The question for AlGaO3 (Cm) is at which biaxial strain in the (100) plane its band gap reaches 3.144 eV, within 0.010 eV. We answer it with BLYP+D3(BJ) calculations in SIESTA 5.4.2. These calculations start from structures relaxed with PBEsol, not with the method used for the properties themselves. Runs exist for 0, +1, +2 and +3 % and for no other settings, so the question has to be answered on this grid.

A first calculation at 0 % yields 3.211 eV. Since the first run, made at the end of the range, gave a value that was too high, every setting that could lower it lies on the same side. We take +2 % next and find 3.079 eV.

A straight line through the last two runs reaches the target at about +1.0 %. The nearest setting available is +1 %, which gives 3.146 eV. This is within the tolerance of the target, so the search ends here.